Setting the density of Mg2Zn2CdO5 (R3m) through the strain along [0001] under uniaxial stress

Target: a density of 4.883 g/cm³ for Mg2Zn2CdO5 (R3m), within 0.006 g/cm³. The setting varied is strain along [0001] under uniaxial stress, and each run is carried out with PBEsol in VASP 6.6.1. The workflow supports runs at the following settings only: -3, -1.5, 0, +1.5 and +3 %.

Starting at +3 % gives a value of 4.821 g/cm³.

Because stretching a crystal usually lowers its density and the current value is too low, the workflow selects 0 % as the next setting. It returns 4.881 g/cm³. The result is close enough to 4.883 g/cm³, and the search stops here after two runs.